In this part we want to find the biaxial strain in the (001) plane at which the effective hole mass of ZrHfO4 (Pc) reaches 1.770 mₑ, within 0.010 mₑ. To answer this we ran calculations with PBEsol in VASP. The runs were limited to -1, -0.5, 0, +0.5 and +1 %, so no other settings were available to us.

We started at -0.5 % and got 1.868 mₑ. This is too high, and one run cannot tell us which way to go, so we tried -1 % next. It gives 1.984 mₑ. Following a straight line through the two latest points, the target should be at roughly -0.08 %. At 0 %, the closest setting available, we get 1.832 mₑ. Drawing a straight line through the last two results puts the target near +0.41 %, so we ran the closest available setting, +0.5 %, and got 1.764 mₑ. That lies within the tolerance of the target, so no more runs are needed.